The question is which of 12 crystals of two elements has a density of 11.361 g/cm³, within 0.600 g/cm³. I calculated the density one candidate at a time with PET-OMAD-S in UPET. The mean atomic mass is already known for every candidate, as listed below.

| candidate | structure | mean atomic mass (u) |
|---|---|---|
| WO3 | ReO3 type | 58.0 |
| PtRh | I4_1/amd | 149.0 |
| Rb3Bi | Fm-3m | 116.3 |
| RbO | Immm | 50.7 |
| ZnSe | NiAs type | 72.2 |
| AlSb | wurtzite | 74.4 |
| TaW3 | Cu3Au type | 183.1 |
| Na2S | antifluorite | 26.0 |
| InP | WC type | 72.9 |
| AuPt | CsCl type | 196.0 |
| HfN | zinc blende | 96.2 |
| CdS | P3_121 | 72.2 |

I chose the next candidate using a trend from earlier results: for crystals of two elements, a higher mean atomic mass mostly means a higher density.

1. I started with WO3, which gives 6.984 g/cm³.
2. That is too low. The next candidate has a higher mean atomic mass. It is HfN, at 96.2 u, and it gives 11.120 g/cm³.

So this is the crystal I was looking for.